At which biaxial strain in the (001) plane does the strain normal to the plane of Zr2HfCo6Si6 (C2/m) reach -1.5 %, within 0.2 %? To answer this I ran calculations with CHGNet 0.3.0 in the chgnet package. As it stands, we can compute results at -1.6, -0.8, +0.8 and +1.6 % and at no other settings.

The calculation at -1.6 %, the first of the series, gave 2.1 %. With the result too high, I relied on the fact that a crystal that is stretched in a plane usually gets thinner across it. That points towards +0.8 %, which gave -1.1 %. The value moved toward the target without reaching it. Continuing in the same direction, the run at +1.6 % gave -2.1 %. The search ends without a suitable setting. Between the neighbouring settings +0.8 % and +1.6 %, the results enclose -1.5 %, yet both fall outside the tolerance. The nearest is +0.8 %, at -1.1 %, and linear interpolation places the target at roughly +1.12 %.